### Finding the thickness of a film with (110) faces that gives VRuSi (half-Heusler) a chosen surface energy

The surface energy of VRuSi (half-Heusler) is to be brought to 1.79 J/m², within 0.01 J/m², by a suitable choice of thickness of a film with (110) faces. The calculations use PET-OMat-S in UPET. The choice is limited to 4, 6, 8 and 10 Å, since these are the only settings at which runs can be made.

The search starts at 8 Å, with a result of 1.77 J/m². This is too low. With only one run, the direction is not yet known, so a second run is made at 4 Å. It gives 1.84 J/m². Since the results at 4 Å and 8 Å are on opposite sides of the target, a run at 6 Å, which lies in between, follows. It gives 1.79 J/m². Since this falls within the tolerance, the search is complete after three runs.